## Crystals of three elements: which one has the wanted mean nearest-neighbour distance

The target is a mean nearest-neighbour distance of 1.898 Å, with a tolerance of 0.040 Å. There are 13 crystals of three elements to choose from. Each mean nearest-neighbour distance comes from a PET-OMAD-S calculation in UPET.

Below is the mean atomic mass of each candidate, known before the search.

| candidate | mean atomic mass (u) |
|---|---|
| LuAgO2 (R-3m) | 79 |
| ZnAl2O4 (spinel) | 26 |
| InH2Cl (P6/mmm) | 38 |
| Pb4IBr7 (Cm) | 126 |
| Lu2Mg9Sc (P-3m1) | 51 |
| CuPS2 (Amm2) | 40 |
| LaAlO3 (I4/mcm) | 43 |
| Ti5SeS3 (Cm) | 46 |
| Pb5SeS4 (I4/mmm) | 124 |
| Si3Sn2C (I-4m2) | 56 |
| Al8CuAg3 (C222) | 50 |
| SrPbSe2 (R-3m) | 113 |
| Hf2AgN3 (R-3m) | 84 |

Earlier results for crystals of three elements show a trend. Those with a higher mean atomic mass mostly have a larger mean nearest-neighbour distance. This trend guides the choice of candidates.

The first crystal tried is LuAgO2, with a mean nearest-neighbour distance of 2.072 Å. This is too high. So a crystal with a lower mean atomic mass is next: Si3Sn2C, with 56 u. It gives 2.290 Å. The result for Si3Sn2C moved away from the target, against the rule of thumb. So the mean atomic mass is not all that counts. The search goes on. We are above the target, so we go to ZnAl2O4, whose mean atomic mass of 26 u is lower. This gives 1.922 Å. This matches the target of 1.898 Å within the tolerance. The search ends with this crystal.